**Selecting one of the crystals with the rock-salt structure by its Fermi velocity**

The question is which of the 11 crystals with the rock-salt structure reaches a Fermi velocity of 9.8 ×10⁵ m/s within 0.2 ×10⁵ m/s. Each candidate gets its own calculation with PBE in Quantum ESPRESSO. The structures were not relaxed with the method used here. They were relaxed with PBEsol first. Known beforehand is the mean atomic mass of every candidate:

| candidate | mean atomic mass (u) |
|---|---|
| NiS | 45.38 |
| TiN | 30.94 |
| CdTe | 120.00 |
| NiSi | 43.39 |
| TaC | 96.48 |
| YBi | 148.94 |
| HfN | 96.25 |
| CrN | 33.00 |
| TiB | 29.34 |
| ZrN | 52.62 |
| AgBi | 158.43 |

For crystals with the rock-salt structure, earlier results link mean atomic mass and Fermi velocity. A higher mean atomic mass usually comes with a higher Fermi velocity. The next candidate is chosen on this basis.

The first candidate is TiN. Its Fermi velocity comes out at 7.2 ×10⁵ m/s.

That is too low. The next candidate has a higher mean atomic mass. It is TaC, at 96.48 u, and it gives 9.8 ×10⁵ m/s.

This crystal matches the target. The search ends after two runs.